### Picking one of the crystals of 5 elements by its formation energy

To find which of 13 crystals of 5 elements had a formation energy of -0.91 eV/atom (tolerance 0.10 eV/atom), I calculated the formation energy candidate by candidate using the unnamed code with LDA. Earlier calculations had given the volume per atom for every candidate, listed below.

```
candidate      structure  volume per atom (Å³)
NbW2MoSe4S4        P-6m2                 18.45
Cs2TiI2BrCl3          Cm                 31.76
RbLiTaNbO6           R3m                 12.44
SrCaTi4Pb2O12     I4/mmm                 11.47
SrCaZrTiO6           I-4                 11.98
TaMo2SnSe6S2       P-6m2                 20.09
Sr6MgCdIr2O12        R32                 13.18
Li4Fe4Te3SeS4       P3m1                 18.13
LaAlSnPbO6         F-43m                 11.73
AlGa3B2Sb5As          Cm                 23.22
KNaTaNbO6             R3                 12.09
TiNbW2Se4S4        P-6m2                 18.65
TiTaNbVO8             Cm                 12.33
```

Earlier results for crystals of 5 elements showed that those with a larger volume per atom mostly had a higher formation energy, so I used that to guide the choice.

My first pick was SrCaTi4Pb2O12, with a result of -3.06 eV/atom. The result was below the target, so the next candidate needed a larger volume per atom. I chose AlGa3B2Sb5As (23.22 Å³), which gave 0.14 eV/atom. Joining the last two results with a straight line gave about 19.36 Å³ for the volume per atom needed. I picked TiNbW2Se4S4 (18.65 Å³), the nearest one left, and got -0.95 eV/atom. That was within the tolerance of the target, so this crystal was the one I was looking for.